Finding the share of S replaced by As that gives NaLiMn2S4 (Pmm2) the wanted distance to the site's neighbours

At which share of S replaced by As does the distance to the site's neighbours of NaLiMn2S4 (Pmm2) reach 2.38 Å, within 0.01 Å? We answer this with PBE calculations in GPAW. The workflow accepts only 0, 6.25, 12.5 and 25 % as settings, so the answer has to come from this list.

The first run, at 12.5 %, gives 2.47 Å. Since the value is too high and one point gives no direction, we add a run at 25 %, which yields 2.50 Å. The last step moves the result in the wrong direction. We turn back to 6.25 % and get 2.45 Å. Since the last step helps but is too small, we go on to 0 % and obtain 2.38 Å. That is within the tolerance, so no further runs are needed.